Problem: at which biaxial strain in the (0001) plane does the density of TaNb3Co8 (R3m) reach 10.760 g/cm³, to within 0.040 g/cm³? We answer this with PBEsol calculations in the unnamed plane-wave code. Keep in mind that calculations are available only at -3, -1.5, 0, +1.5 and +3 %, so the answer has to be one of these settings.

The first run, at −3 %, gives 10.949 g/cm³. So far the result is too high. Recall that stretching a crystal usually lowers its density. Following that, we try −1.5 % next and obtain 10.748 g/cm³. That is within the tolerance, which ends the search after two runs.